Finding the biaxial strain in the (0001) plane at which AlIn2Sb2As (P3m1) reaches a given volume per atom

For AlIn2Sb2As (P3m1), the volume per atom depends on the biaxial strain in the (0001) plane. Using r2SCAN in VASP, we search for the biaxial strain in the (0001) plane that gives 31.488 Å³, within 0.080 Å³. Consider only -1.2, 0, +1.2 and +2.4 %, since runs at any other setting are not possible here.

At 0 %, the calculation yields 30.985 Å³. With the value too low, the next setting is chosen on the side indicated by the fact that stretching a crystal usually gives it more volume. This is +1.2 %, and the result is 31.527 Å³. This meets the target of 31.488 Å³ within the tolerance. The search ends after two runs.